# Volume per atom of LiInO2 (P4/nmm) as a function of biaxial strain in the (001) plane

At which biaxial strain in the (001) plane does the volume per atom of LiInO2 (P4/nmm) come to 10.98 Å³, within a tolerance of 0.02 Å³? This is established through calculations with LDA using SIESTA 5.4.2. The set of permitted settings comprises -1.5, -0.75, 0, +0.75 and +1.5 % and nothing beyond these.

A first calculation is carried out at 0 % and returns 11.20 Å³. The result so far is too high. The relation that stretching a crystal usually gives it more volume determines the side on which the search continues, and the calculation at -0.75 % yields 11.09 Å³. A straight line through the last two runs reaches the target at about -1.50 %. The nearest available setting is -1.5 %, which gives 10.98 Å³. This agrees with the target within the tolerance, so no further calculation is required.